**Biaxial strain in the (001) plane needed for a target volume per atom in FeCoB2 (I-4m2)**

Search over biaxial strain in the (001) plane for FeCoB2 (I-4m2). Goal: volume per atom = 7.767 Å³ within 0.010 Å³. Runs: MACE-MPA-0, MACE. Runs are available only at -2.25, -1.5, -0.75 and 0 %.

Run 1, at 0 %: 7.803 Å³.

−0.75 % was chosen next because stretching a crystal usually gives it more volume and the value so far is too high. It gives 7.729 Å³.

Result: no setting qualifies. Closest is 0 % with 7.803 Å³. The target of 7.767 Å³ lies between the values for −0.75 % and 0 %, two neighbouring settings, and interpolating linearly between them places it at about −0.36 %.